# The volume per atom of Al2GaAs3 (Imm2) as a function of strain along [100] under uniaxial stress: work so far

At which strain along [100] under uniaxial stress does Al2GaAs3 (Imm2) reach a volume per atom of 22.86 Å³, within 0.02 Å³? We settle this with PBEsol calculations done in VASP 6.6.1. The calculations can be done at -3.6, -2.4, -1.2 and 0 % and at no other settings.

At -1.2 %, the starting point, the result is 22.71 Å³. Our current value was too low. Physics helps here: stretching a crystal usually gives it more volume. That fixes the side of the next setting, 0 %, and the run there gave 22.85 Å³. This lies close enough to the target value of 22.86 Å³, so no further runs are needed.